Using PBEsol in GPAW, we look for the biaxial strain in the (001) plane at which CdTe (rock salt) has a mean nearest-neighbour distance of 2.9420 Å, give or take 0.0070 Å. Only the settings -4.5, -3, -1.5 and 0 % can be used for runs.

At 0 %, the first calculation gives 2.9917 Å. So far the result is too high, and stretching a crystal usually moves its atoms apart. The search therefore moves to -3 %, on the side that corrects this, and obtains 2.9019 Å. From a straight line through the last two points, the target should lie near -1.7 %. The nearest setting we can use is -1.5 %, and it gives 2.9468 Å. The result is within the tolerance, which ends the search.